WMoS4 (P-6m2): locating a target mean nearest-neighbour distance as a function of share of Mo replaced by Sn

A target mean nearest-neighbour distance of 2.40 Å for WMoS4 (P-6m2), within 0.01 Å, is approached by varying the share of Mo replaced by Sn, with each run computed using PBE+D3(BJ) in the unnamed code. Only the settings 0, 25, 50, 75 and 100 % were accessible to the calculations.

The search is started at 100 %, where 2.50 Å is obtained. The value from the first run at an extreme setting was found to be too high, which left settings on one side only. 50 % was taken next and gave 2.43 Å.

A straight line through the last two runs reaches the target at about 29 %. The nearest available setting, 25 %, gives 2.42 Å. Since the target has not yet been reached, the setting is moved further in the same direction to 0 %, where 2.40 Å is obtained. With this value, the target of 2.40 Å is reached within the tolerance after four runs, and the search was stopped.